Which of 12 point defects in crystals that contain silicon has a substitution energy of 6.316 eV, within 0.300 eV? We calculate the substitution energy for one candidate at a time. Each run uses r2SCAN in the unnamed plane-wave code.

Earlier calculations give the change in volume per atom of every candidate. These values are listed below.

```
candidate    crystal structure                      defect  change in volume (%)
NiPdSi                   P-62m  Sn-doped, cell of 27 atoms                 2.919
MgSiO3                    Pnma   S-doped, cell of 40 atoms                 4.510
Si3Ge2SnN8                  Pm  Al-doped, cell of 42 atoms                 1.252
ZrSiO4                  I4_1/a  Ga-doped, cell of 60 atoms                 1.048
CuAgHgSiSe4                I-4  Zn-doped, cell of 32 atoms                -1.494
Si5C                     I-4m2  Ge-doped, cell of 54 atoms                 0.211
Mg2SiGeO6                   R3  In-doped, cell of 40 atoms                 4.288
NiSi2                 fluorite  Bi-doped, cell of 24 atoms                 6.222
Nb2WSi3C6                 P3m1  As-doped, cell of 48 atoms                 2.837
SiGe3O8                   C2/m  Al-doped, cell of 48 atoms                 1.034
WMoSi4C6                  P3m1  Al-doped, cell of 48 atoms                 0.692
HfNi2Si2                I4/mmm  Mn-doped, cell of 25 atoms                 0.245
```

Among point defects in crystals that contain silicon, a larger change in volume per atom mostly goes with a higher substitution energy. This is known from earlier results. It guides the choice of candidates.

Zn-doped CuAgHgSiSe4 is calculated first. Its substitution energy is -0.803 eV. We are below the target. Next is S-doped MgSiO3, with a larger change in volume per atom of 4.510 %. Its result is 6.601 eV. The value agrees with 6.316 eV within the tolerance. So this crystal is the one we wanted.